The question is which biaxial strain in the (110) plane gives AlSb (zinc blende) a longitudinal speed of sound of 4.70 km/s, allowing a deviation of 0.01 km/s. I answer it with Quantum ESPRESSO 7.5, at the PBEsol level. Only the settings -3, -1.5, 0, +1.5 and +3 % are open to calculation.

At +3 % the result is 4.49 km/s. I began at an extreme setting, and the value came out too low. That leaves the settings on a single side, and of these I take +1.5 % next. The result is 4.59 km/s.

The linear estimate through the last two points is −0.2 %. Taking the nearest available setting, 0 %, I obtain 4.68 km/s. The direction was right but the step too short. At −1.5 %, further on, the result is 4.75 km/s. The target of 4.70 km/s lies between the results for −1.5 % and 0 %, which are neighbouring settings, but neither result is within the tolerance. The closest is 0 %, with 4.68 km/s. A straight line between the two results reaches the target at about −0.4 %.